Which pressure gives Al2Au (antifluorite) the lattice parameter a we want

The task is to find the pressure at which Al2Au (antifluorite) has a lattice parameter a of 5.9998 Å, within 0.0100 Å. I use PBEsol calculations in VASP 6.6.1 for it. I can run the calculations at 0, 5, 10 and 20 GPa and at no other settings.

The first result, at 5 GPa, is 5.9227 Å.

So far the value comes out too low. I choose 0 GPa next because pressure usually shortens the lattice parameters, and it gives 6.0014 Å.

This meets the target 5.9998 Å within the tolerance, so no further runs are needed.